At what biaxial strain in the (001) plane is the volume per atom of Mg4VN4 (P-43m) 12.77 Å³, to within 0.04 Å³? We find out with MACE-MPA-0 calculations in MACE 0.3.16. Runs are possible only at -2.4, -1.2, 0, +1.2 and +2.4 %.

The first try uses 0 % and yields 12.30 Å³. The current result is too low. It is known that stretching a crystal usually gives it more volume. This points to +1.2 %, which gives 12.52 Å³. The last two runs, joined by a straight line, point to about +2.6 %. The next run, at +2.4 %, the nearest available setting, gives 12.74 Å³. With this result inside the tolerance, the search ends. It takes three runs in all.